The question for ZnTe (wurtzite) is this: at which pressure does its lattice parameter a come to 4.1949 Å, within 0.0050 Å? Calculations with bond-order in LAMMPS will tell us. Here the choice is limited: a run can be performed at 0, 1.5, 3 and 4.5 GPa, and at no other setting.

At 0 GPa, the first calculation gives a value of 4.2620 Å. We know that pressure usually shortens the lattice parameters. With the current value too high, this points us toward 1.5 GPa, and the run there gives 4.2275 Å. By a linear estimate from the last two runs, the target should lie at about 2.9 GPa. The run at 3 GPa, the nearest setting available, gives 4.1975 Å. That falls within the tolerance, so no further runs are needed, and the search is complete after three runs.